### Which of the crystals of the WC type has the density we need

Which of these 14 crystals of the WC type has a density of 7.86 g/cm³, to within 0.40 g/cm³? We work through them one at a time with HSE06 in the unnamed plane-wave code. Below is the mean atomic mass of each candidate, known before the search starts.

| candidate | mean atomic mass (u) |
|---|---|
| HfTe | 153 |
| NbC | 52 |
| NbAs | 84 |
| AgPt | 151 |
| MoAs | 85 |
| VN | 32 |
| TaC | 96 |
| NbN | 53 |
| TiTe | 88 |
| AgPd | 107 |
| WN | 99 |
| TiC | 30 |
| AlAg | 67 |
| MoN | 55 |

To pick candidates we lean on earlier results for crystals of the WC type: those with a higher mean atomic mass mostly have a higher density.

1. For MoN, the first candidate, the density is 9.27 g/cm³.
2. To bring the value down we choose a lower mean atomic mass: VN has 32 u and gives 6.52 g/cm³.
3. The linear estimate says a mean atomic mass of about 43 u. We pick NbC, whose mean atomic mass of 52 u is the closest available, and obtain 7.64 g/cm³.

The result lies within the tolerance, so this crystal is the one we wanted.